Among 11 crystals of space group I-4m2, which one has a minimum direct gap of 2.5 eV? The tolerance is 0.1 eV. Candidates are calculated one after another with LDA in CP2K. The geometries used here come from an earlier relaxation with r2SCAN.

The following table gives the mean atomic mass of all candidates. These values were available before the search.

| candidate | mean atomic mass (u) |
|---|---|
| TiGeO4 | 31 |
| Zn5TeS4 | 58 |
| MgZn4O5 | 37 |
| Y2VPO8 | 32 |
| Ga3B2N5 | 30 |
| Mg5Se2S3 | 38 |
| YScIn2N4 | 52 |
| Zn5Se2S3 | 58 |
| Zn2CdSeS2 | 64 |
| Cd5Se2S3 | 82 |
| AlGa2In2N5 | 47 |

Earlier results indicate a rule for crystals of space group I-4m2. Those with a higher mean atomic mass mostly show a smaller minimum direct gap. The search relies on this rule.

Candidate one is AlGa2In2N5. Its calculated minimum direct gap is 0.9 eV. The target is higher than this result. A candidate with a lower mean atomic mass is therefore chosen. Ga3B2N5, at 30 u, gives 3.0 eV. A straight line through the last two results puts the target at a mean atomic mass of about 34 u. Of the crystals left, Y2VPO8 comes nearest with 32 u, and it gives 2.9 eV. This is too high. A crystal with a higher mean atomic mass is next: Mg5Se2S3, with 38 u. It gives 2.5 eV. This crystal meets the requirement. The search ends after four runs.